Selecting from crystals that contain sulfur for a required minimum direct gap

This section describes a search over 14 crystals that contain sulfur. The target is a minimum direct gap of 1.5 eV, with a tolerance of 0.1 eV, and each minimum direct gap is computed with PBE in ABINIT, one candidate at a time. We took the structures as relaxed with PBEsol and did not relax them again. Below are the candidates together with their known mean atomic mass.

| candidate | mean atomic mass (u) |
|---|---|
| Cd5Te4S (R3m) | 110.5 |
| Zn2SeS (P3m1) | 60.4 |
| NaHS (P2_1/m) | 18.7 |
| Tl4Au6S5 (P31m) | 144.0 |
| ZnCdSeS (Pmm2) | 72.2 |
| Ba3V4Pb3S16 (C2/m) | 67.3 |
| SnPb4TeS4 (R3m) | 120.3 |
| MgCdS2 (P3m1) | 50.2 |
| ZnCd5Se4S2 (P3m1) | 84.0 |
| Mg2SeS (R3m) | 39.9 |
| KLuS2 (R-3m) | 69.5 |
| CuBS2 (I-42d) | 34.6 |
| Zn3BeSeS3 (R3m) | 47.5 |
| CdSnS2 (P3m1) | 73.8 |

In crystals that contain sulfur, as earlier results show, the minimum direct gap mostly decreases as the mean atomic mass becomes higher. This served as our guide in the search.

We start with Ba3V4Pb3S16, which gives 1.1 eV. The result is below the target. We therefore pick MgCdS2, whose mean atomic mass is lower at 50.2 u, and obtain 1.9 eV. A linear estimate from the last two results gives a mean atomic mass of about 58.8 u. The closest remaining candidate is Zn2SeS, at 60.4 u. It gives 1.5 eV. This is within the tolerance of the target value, so this crystal is the one we wanted and no further candidates need to be checked.